### Pressure as a means of setting the lattice parameter b of Y2TaNbO8 (P2)

The aim is to find the pressure that brings the lattice parameter b of Y2TaNbO8 (P2) to 5.5119 Å with a tolerance of 0.0100 Å. Calculations are carried out at the PBE level in VASP. No settings other than 0, 4, 8 and 12 GPa were included in the calculations.

At 12 GPa, the first run returns 5.3073 Å.

The present value is too low. Because pressure usually shortens the lattice parameters, the appropriate next setting is 8 GPa, and this yields 5.3625 Å.

A straight line through the last two runs reaches the target at approximately −2.8 GPa. The nearest available setting, 0 GPa, gives 5.5074 Å.

Agreement with 5.5119 Å is thus achieved within the tolerance, concluding the search after three runs.